This section records a search among 13 crystals that contain selenium for one with a formation energy of −0.24 eV/atom, within 0.04 eV/atom. Each candidate was calculated in turn with PBEsol in Quantum ESPRESSO.

The known mean atomic mass of the candidates is as follows.

| candidate | mean atomic mass (u) |
|---|---|
| ScAlSeS2 (P2/m) | 43.01 |
| Cd4Se3S (P3m1) | 89.83 |
| Na4Au2SeC (Amm2) | 72.11 |
| ScZn2Se3F (P-6m2) | 61.66 |
| Mg6ZnSe7 (R-3m) | 54.57 |
| Mg3PbSe4 (Pm-3m) | 74.50 |
| AlCdAsSe (R3m) | 73.32 |
| BiSeCl (Pnma) | 107.80 |
| In2Se3 (Imm2) | 93.31 |
| Mg2Hg2SeS3 (P3m1) | 78.12 |
| Cd4Hg4Te7Se (P3m1) | 139.01 |
| TlCu2Se2 (I4/mmm) | 97.88 |
| MgZnHg2Se4 (I-42m) | 100.84 |

For crystals that contain selenium, earlier results indicate that a higher mean atomic mass mostly goes with a higher formation energy, and I chose the candidates with this in mind.

I started with ScZn2Se3F, which gives −1.32 eV/atom.

Too low, so I looked for a higher mean atomic mass and took BiSeCl (107.80 u). The result is −0.67 eV/atom.

A straight line through the last two results puts the target at a mean atomic mass of about 138.32 u. Of the remaining candidates, Cd4Hg4Te7Se comes nearest, at 139.01 u. It gives −0.25 eV/atom.

I therefore take this crystal as the answer to the search, after three runs in total.